## The band gap of crystals of space group C2/c and the choice of one crystal to match a target

The exercise asked which of 10 crystals of space group C2/c had a band gap of 2.700 eV, within 0.200 eV. The band gap was calculated with PBEsol in GPAW, one candidate at a time. All crystal structures had been relaxed beforehand with r2SCAN. The mean atomic mass of each candidate was already known and was listed in the table below.

```
candidate  mean atomic mass (u)
Ag2PbO2                      91
HfPt2SnS8                    79
K2Sn2Se5                     79
Al2SiO5                      20
Cu2PbO2                      73
Hf2N2O                       80
Sc2GeO5                      30
MgSiO3                       20
HfNb3N4                      64
PdP2                         56
```

Earlier data on crystals of space group C2/c showed a higher mean atomic mass mostly paired with a smaller band gap. The next candidate was chosen with this in mind.

We began with HfNb3N4 and obtained 0.000 eV.

The value lay below the target, so the search moved to a lower mean atomic mass. For Sc2GeO5, with 30 u, the calculation gave 4.178 eV.

Being too high, the result led to the choice of PdP2, a crystal with a higher mean atomic mass of 56 u, which yielded 0.299 eV.

The search was closed after three runs. Based on what had been computed and on the rule that steered the choice of candidates, a mean atomic mass between 30 u and 56 u was expected for the wanted crystal. No untried candidate fell between those bounds. The result nearest to the goal was 4.178 eV, obtained for Sc2GeO5.